The question is at which pressure the density of Zr2HfSiO8 (I-4) reaches 7.280 g/cm³, within 0.020 g/cm³. I answered it with PET-OMAD-S calculations in UPET 0.3.1. Runs are limited to 0, 5, 10, 15 and 20 GPa, and no other settings are available.

At 0 GPa, the first calculation comes out at 6.791 g/cm³.

As the value is too low and pressure raises the density, the search shifts to 10 GPa. That run gave 7.081 g/cm³.

A straight line through the last two runs hits the target at about 16.9 GPa. The nearest setting available is 15 GPa, which gives 7.212 g/cm³.

That moved the right way but not far enough, so the next run is further on, at 20 GPa. It gives 7.336 g/cm³.

The target of 7.280 g/cm³ falls between the results for 15 GPa and 20 GPa, two neighbouring settings, yet neither one is close enough. 20 GPa comes nearest at 7.336 g/cm³. Interpolating linearly between them puts the target at roughly 17.7 GPa.